The candidates are 11 crystals that contain zirconium. The goal is a volume per atom of 8.40 Å³, within 0.30 Å³. We calculate the volume per atom of one candidate after another, with PBE in VASP. For every candidate, the mean atomic mass is already available:

| candidate | structure | mean atomic mass (u) |
|---|---|---|
| Zr3N4 | Fd-3m | 47 |
| Sc3Zr2Co | P6_3/mmc | 63 |
| ZrCuPb | P6_3/mmc | 121 |
| ZrTa2Mn3Si6 | Immm | 66 |
| ZrHgB2O6 | R-3 | 41 |
| LiZr4AlC2 | P-6m2 | 53 |
| ZrFeP | Pnma | 59 |
| Zr3MnFe8 | R3m | 65 |
| Zr2Pb3O7 | I4/mmm | 76 |
| Zr2Ga8Co | P4/mmm | 73 |
| ZrV2H4 | I4_1/a | 28 |

For crystals that contain zirconium, those with a higher mean atomic mass mostly have a larger volume per atom. This guides the choice.

1. The calculation for ZrFeP comes first. It gives a volume per atom of 13.98 Å³.
2. That is too high. So a crystal with a lower mean atomic mass is next: ZrV2H4, with 28 u. It gives 8.38 Å³.

This crystal matches the target. The search ends.